The target is a volume per atom of 10.917 Å³, within 0.600 Å³, among 10 crystals of space group I-4m2. We evaluate the candidates singly with MS2 in VASP.

Each candidate comes with a known mean atomic mass, listed below.

| candidate | mean atomic mass (u) |
|---|---|
| Ge4Sn | 81.8 |
| AlIn2As3 | 80.2 |
| Y2ScInN4 | 49.2 |
| Ga5In3Sb8 | 104.2 |
| AlGa2As3 | 65.2 |
| ZrPtRuSi2 | 88.7 |
| Y2VAsO8 | 36.0 |
| AlB2N3 | 15.1 |
| Y2AlInN4 | 47.0 |
| Cd3Hg2S5 | 89.9 |

Among crystals of space group I-4m2, a higher mean atomic mass mostly goes with a larger volume per atom, according to earlier results. The search uses this to pick the next candidate. The search starts with Ge4Sn and yields 25.202 Å³. Too high. The next candidate, Y2VAsO8, has a lower mean atomic mass (36.0 u) and yields 13.310 Å³. Since the value lies above the target, we choose a lower mean atomic mass and calculate AlB2N3 (15.1 u), which gives 7.245 Å³. After three runs, the search ends without a match. The results so far and the search rule place the mean atomic mass of the wanted crystal between 15.1 u and 36.0 u, yet none of the untried candidates falls in that range. The closest result belongs to Y2VAsO8, at 13.310 Å³.